For SiGe5N8 (I-4), we ask which biaxial strain in the (100) plane gives a mean nearest-neighbour distance of 1.7979 Å, with a tolerance of 0.0010 Å, and answer it with PBEsol runs in Quantum ESPRESSO. Runs can be performed at -4.5, -3, -1.5 and 0 %, but not at any intermediate setting.

Starting at 0 %, we obtain 1.8073 Å. So far the value is too high. We know that stretching a crystal usually moves its atoms apart, so the search continues with −3 % and obtains 1.7960 Å. The target lies between the results at −3 % and 0 %, so we try −1.5 % in between, which gives 1.8008 Å. No available setting meets the tolerance. The neighbours −3 % and −1.5 % bracket the target of 1.7979 Å, and −3 % comes closest at 1.7960 Å. Linear interpolation puts the target near −2.4 %.